### ZnSiN2 (P3m1): adjusting biaxial strain in the (0001) plane to reach a given in-plane stress

I ask at which biaxial strain in the (0001) plane the in-plane stress of ZnSiN2 (P3m1) reaches 7.279 GPa, within 0.800 GPa, and answer it with PBE+D3(BJ) calculations in CP2K 2026.2. Calculations can be done at -2, -1, +1 and +2 % and at no other settings.

A first calculation at −2 % yields −8.180 GPa.

With the value too low at this point, I use the fact that more stretching needs more tensile stress. Accordingly I run −1 % next, which gives −4.028 GPa.

Drawing a straight line through the two latest results, I expect the target at roughly +1.7 %. The nearest setting I can use is +2 %. It gives 7.358 GPa.

This is within the tolerance, so I stop here.